Which pressure gives TeBr2 (rutile) a mean nearest-neighbour distance of 2.7656 Å, within 0.0010 Å? Runs with r2SCAN+D4 in VASP settle it. You can run the calculation at 0, 1, 2 and 4 GPa, but at no other setting.

At 0 GPa, the first result is 2.7812 Å. So far the result is too high, and pressure usually brings the atoms closer together. The search therefore moves to 1 GPa and obtains 2.7722 Å. From a straight line through the last two points, the target lies at about 1.7 GPa. At 2 GPa, the nearest available setting, the run gives 2.7656 Å. That meets the target 2.7656 Å within the tolerance. Search complete after three runs.

Table of the runs described above, in the order made:

| pressure (GPa) | mean nearest-neighbour distance (Å) |
|---|---|
| 0 | 2.7812 |
| 1 | 2.7722 |
| 2 | 2.7656 |